For HfTiSi4 (C2/m), the task is to tune the share of Si replaced by Al until the lattice parameter c is 7.252 Å to within 0.002 Å. The calculations were done with PBE in the unnamed code. Runs are limited to 0, 4.17, 6.25 and 12.5 %, and no other settings are available.

First run: 6.25 %, giving 7.264 Å.

That's too high, and from one run there's no telling which way to go, so the second run is at 0 %. It gives 7.244 Å.

Drawing a straight line through the last two results puts the target at roughly 2.5 %. The closest available setting, 4.17 %, gives 7.253 Å.

This one is inside the tolerance, which ends the search.